## Searching over the biaxial strain in the (010) plane for a wanted density in GaAlP2 (Cm)

At which biaxial strain in the (010) plane does the density of GaAlP2 (Cm) reach 2.962 g/cm³, within 0.006 g/cm³? Calculations with GFN1-xTB in tblite should answer this. The available settings are 0, +1, +2 and +3 %, and no others.

The first run, at 0 %, gives 3.005 g/cm³. The value so far is too high. Since stretching a crystal usually lowers its density, the next setting to try is +1 %. It gives 2.964 g/cm³. That matches 2.962 g/cm³ within the tolerance, so no more runs are needed.